Screening crystals of space group P-62m by transverse speed of sound

The target is a transverse speed of sound of 4.8 km/s with a tolerance of 0.1 km/s, among 14 crystals of space group P-62m. Calculations use PET-OMAD-S in UPET, one candidate at a time. Known volumes per atom from earlier calculations, one per candidate:

```
candidate   volume per atom (Å³)
HfAgSn                    20.109
Mg6SeS5                   17.979
TaV5N6                     8.696
CsKS2                     34.168
Pt5Mo                     14.916
TaNb5N6                   10.446
Hf3Ga2Cu4                 15.320
CaAgGe                    20.686
NaSrP                     24.737
Ti6Ga2B                   14.878
NbMoSi                    15.135
Mg6Te3Se2S                22.534
NaMg5                     23.728
TaNb3V2N6                  9.957
```

Earlier results for crystals of space group P-62m show that those with a larger volume per atom mostly have a lower transverse speed of sound. This guides the choice.

1. The first candidate is Ti6Ga2B, with a transverse speed of sound of 3.6 km/s.
2. Since the value falls short of the target, we pick TaV5N6, with a smaller volume per atom of 8.696 Å³. Its result is 4.8 km/s.

The result meets the target, so this crystal ends the search.